The target is a density of 2.907 g/cm³ for BP (wurtzite), within 0.007 g/cm³. The setting to vary is biaxial strain in the (11-20) plane. Each run uses PET-OMAD-S in UPET 0.3.1. The settings at which a calculation may be performed are restricted to 0, +0.75, +1.5 and +2.25 %.

The first result is 3.002 g/cm³. It comes from the run at 0 %. So far the result was too high. It is known that stretching a crystal usually lowers its density. That pointed to +0.75 % as the next setting. The run gave 2.964 g/cm³. Progress, but not enough. The next run goes further, to +1.5 %. The result is 2.927 g/cm³. A straight line through the last two runs reaches the target at about +1.91 %. The nearest available setting is +2.25 %. It gives 2.890 g/cm³. Between +1.5 % and +2.25 % there is no other setting. The target, 2.907 g/cm³, falls between their results. Neither is close enough. The best result is 2.890 g/cm³, from +2.25 %. Interpolating linearly gives an estimate of about +1.91 %.

All runs are collected in the table below. The order is the order of calculation.

```
strain (%),density (g/cm³)
0,3.002
0.75,2.964
1.5,2.927
2.25,2.890
```